In this part I wanted to find out which of 16 crystals that contain aluminium has a Debye temperature of 379.9 K, within 30.0 K. I calculated the Debye temperature for one candidate at a time with PET-MAD-S 1.6 in UPET.

Since the mean atomic mass was already available for all candidates, I collected it in this table.

```
candidate          mean atomic mass (u)
Al4SbAsP2 (Pmm2)                   45.8
AlWS4 (C2/m)                       56.5
YAl4GaN6 (Cm)                      29.2
Y2Sc2Al3N7 (R-3m)                  31.9
LuTa2AlSe8 (Cm)                    99.6
YAl2N3 (P-3m1)                     30.8
AlIn3As4 (P-43m)                   83.9
Sc6AlInN8 (Cm)                     32.7
Al5GaP6 (P31m)                     32.5
Al2Ga3InN6 (Cm)                    38.5
GaAlN2 (P3m1)                      31.2
Al4GaN5 (I-4)                      24.8
Sc6Al3InN10 (Pm)                   30.3
AlGa2P3 (I-4m2)                    43.2
AlPt7 (Fm-3m)                     174.1
AlInBi2 (R3m)                     139.9
```

My choice was guided by a trend in earlier results for crystals that contain aluminium: those with a higher mean atomic mass mostly have a lower Debye temperature.

I started with Al2Ga3InN6, which gave 634.2 K.

This was too high, so I chose a crystal with a higher mean atomic mass next: AlIn3As4, whose mean atomic mass is 83.9 u. It gave 259.0 K.

From a linear estimate based on the last two results, the target should lie near a mean atomic mass of 69.3 u. The closest remaining candidate was AlWS4, at 56.5 u, which gave 365.6 K.

I took this crystal as the answer, having made three runs.